### A wanted maximum zone-centre phonon frequency without LO shift for CdPbI4 (P3m1) by adjusting the biaxial strain in the (0001) plane

The aim is the biaxial strain in the (0001) plane at which CdPbI4 (P3m1) has a maximum zone-centre phonon frequency without LO shift of 127.88 cm⁻¹, to within 0.70 cm⁻¹. Calculations use PBE+D3(BJ) in VASP. The available settings are 0, +1.2, +2.4 and +3.6 %. No other setting can be run.

The first run, at 0 %, gives 136.56 cm⁻¹. The opening run, at the extreme setting, gave a value above the target. That leaves settings on a single side, and +1.2 % came next, with a result of 133.16 cm⁻¹. Drawing a straight line through the last two results puts the target near +3.1 %. The run at +3.6 %, the nearest setting, gives 126.14 cm⁻¹. Since the target falls between the results at +1.2 % and +3.6 %, the next run is at +2.4 %, between them. It gives 129.83 cm⁻¹. The search ends without a match. The target of 127.88 cm⁻¹ lies between the results for +2.4 % and +3.6 %, which are adjacent settings, yet both miss the tolerance. Of the two, +3.6 % comes closest with 126.14 cm⁻¹. Linear interpolation puts the target near +3.0 %.